I want to find, among 14 films with (11-20) faces, one with a surface energy of 0.36 J/m² within 0.08 J/m². Each candidate is calculated separately with PET-OMat-S in UPET. From earlier calculations, the candidates have the following mean nearest-neighbour distances.

```
candidate,crystal structure,film,mean nearest-neighbour distance (Å)
CdZnS2(11-20),R3m,8.0 Å,2.362
Zn3Cd2TeS4(11-20),R3m,8.1 Å,2.394
TiAl3Cu(11-20),P3m1,8.3 Å,2.585
Al2Cu(11-20),CdI2 type,5.7 Å,2.493
V2PC(11-20),P6_3/mmc,7.6 Å,2.105
GaAlAs2(11-20),P3m1,8.0 Å,2.453
GaInAs2(11-20),R3m,6.3 Å,2.527
HfNbW2C3(11-20),R3m,6.3 Å,2.084
AlP(11-20),wurtzite,17.4 Å,2.360
BN(11-20),wurtzite,8.9 Å,1.511
Si2GeC(11-20),R3m,5.2 Å,2.001
Mg4Se3S(11-20),P-6m2,11.1 Å,2.541
ScAlN2(11-20),P3m1,5.0 Å,1.899
Cd5SeS4(11-20),R3m,4.2 Å,2.498
```

Earlier results for films with (11-20) faces show that those with a larger mean nearest-neighbour distance mostly have a lower surface energy. I use this to choose the next candidate.

I begin with Al2Cu(11-20) and get a surface energy of 1.09 J/m².

To bring the value down I need a larger mean nearest-neighbour distance, so I calculate Mg4Se3S(11-20) (2.541 Å) and find 0.40 J/m².

This crystal meets the requirement, and the search ends.